This search uses r2SCAN+rVV10 in VASP 6.6.1 to find the share of Sn replaced by Zr at which SnO2 (rutile) reaches a band gap of 1.7 eV within 0.1 eV. Before these calculations, the structures had been relaxed with another method, HSE06. Runs were not possible at arbitrary settings. We could use 0, 25, 50, 75 and 100 % and no others.

To start, we try 100 %, which gives 4.1 eV.

With the starting setting at one extreme and its result too high, the remaining options all lay in one direction. Following that direction, 50 % was run next and gave 3.0 eV.

We moved in the right direction but stopped short of the target. Going on to 25 % gives 2.5 eV.

We are closer but not there yet. Continuing in the same direction to 0 %, we find 1.7 eV.

That is close enough to the target of 1.7 eV, and no further runs were needed. In total the search took four runs.